For 14 crystals that contain zinc, the band gap is calculated with rev-vdW-DF2 in CP2K 2026.2, candidate by candidate, until one reaches 1.6 eV within 0.1 eV. A prior relaxation with r2SCAN provided the crystal structures for these calculations. The table below gives the known mean atomic mass for every candidate.

```
candidate	structure	mean atomic mass (u)
ZnAl2GeN4	Pm	31.00
ZnS	zinc blende	48.72
TiZnO3	R-3	32.25
ZnGePbSe4	I-4	94.44
ZnSnSb2	I-42d	106.90
Zn3Te2Se	P3m1	88.39
Zn6Cd6TeSe2S9	P31m	68.37
La2Zn17	R-3m	73.12
ZnAu2SnS4	I-42m	88.28
ZnAl2SnN4	Pm	36.76
ZrZnAl2N4	Pm	33.32
ZnS	wurtzite	48.72
ZnS	R3m	48.72
ZrZn	CsCl type	78.30
```

Among crystals that contain zinc, a higher mean atomic mass mostly goes with a smaller band gap, according to earlier results. This guides the choice of candidates. The search starts with ZnAl2SnN4, which gives 1.0 eV. The result lies below the target. Next is ZnAl2GeN4, whose mean atomic mass of 31.00 u is lower, and the calculation gives 1.6 eV. The value meets the target 1.6 eV within the tolerance, so this crystal is the result of the search.